Question: at which biaxial strain in the (10-10) plane does the mean nearest-neighbour distance of Al5GaN6 (P31m) reach 1.8962 Å, within 0.0010 Å? Calculations with LDA in VASP 6.6.1 answer it. Calculations can be done at -1, 0, +1 and +2 % and at no other settings.

The search starts at +1 %, which gives 1.8897 Å. Because stretching a crystal usually moves its atoms apart, a value that is too low points to +2 % as the next setting. It gives 1.8958 Å. With this result inside the tolerance, the search is complete.